This section searches 11 crystals of three elements for one with a formation energy of −1.892 eV/atom, to within 0.100 eV/atom. Candidates are calculated one at a time with PBE+U in VASP 6.6.1. Each candidate's mean atomic mass is known from the outset and is listed below.

| candidate | mean atomic mass (u) |
|---|---|
| Eu3Co3Sb4 (I-43d) | 111.97 |
| Fe11AgO17 (Cm) | 34.28 |
| Sr4Cr2O7 (Cmce) | 43.57 |
| LiEuRh (Pnma) | 87.27 |
| RbNi2O3 (P-1) | 41.81 |
| Gd3Co11Si4 (P6/mmm) | 68.46 |
| Eu2Pd5Sn4 (Cmce) | 119.17 |
| Tl2CoF5 (Cmcm) | 70.34 |
| Ni3AgF7 (Imma) | 37.90 |
| Mn3SbF12 (Im-3m) | 32.16 |
| VAgF4 (C2/c) | 39.13 |

Earlier results suggest a useful rule for crystals of three elements: where the mean atomic mass is higher, the formation energy is mostly higher as well. The search followed this rule in choosing candidates.

As a starting point, Sr4Cr2O7 is calculated, giving a formation energy of −2.791 eV/atom.

With the result too low, Tl2CoF5 is chosen next for its higher mean atomic mass of 70.34 u. It gives −2.172 eV/atom.

The last two results define a straight line that reaches the target at a mean atomic mass of about 82.45 u. Of the candidates not yet calculated, LiEuRh (87.27 u) is closest, and its result is −0.159 eV/atom.

At this point the search comes to an end without a match. Taken together, the results so far and the rule that guided the search place the wanted crystal at a mean atomic mass between 70.34 u and 87.27 u, yet none of the candidates not yet tried falls in that interval. The closest result was that of Tl2CoF5, at −2.172 eV/atom.